We search for the biaxial strain in the (001) plane that sets the volume per atom of CdZnS2 (P-4m2) to 21.94 Å³ within 0.01 Å³. Each run uses PBEsol in Quantum ESPRESSO 7.5. Calculations are available only at -0.5, 0, +0.5 and +1 %.

We start at 0 %. This gives 21.80 Å³. The current result is too low. It is known that stretching a crystal usually gives it more volume. This points to +1 %, which yields 21.94 Å³. This is within the tolerance, so no further run is needed.